The task is to find out at which biaxial strain in the (001) plane the minimum direct gap of BAs (zinc blende) equals 2.89 eV, within 0.02 eV, using calculations with PBEsol in Quantum ESPRESSO. Only the settings 0, +0.75, +1.5 and +2.25 % can be used for the runs, so we have to pick from this list.

The calculation at 0 % comes first and gives 3.26 eV. Here is what we know so far: the first run used the end of the range, and its value is too high. The remaining settings all lie on one side of it. Trying +0.75 % next, we get 3.13 eV. Following a straight line through the last two runs, the target should be at about +2.13 %. So we try +2.25 %, the nearest available setting, and get 2.88 eV. Good, that lies within the tolerance of the target value. The search ends here.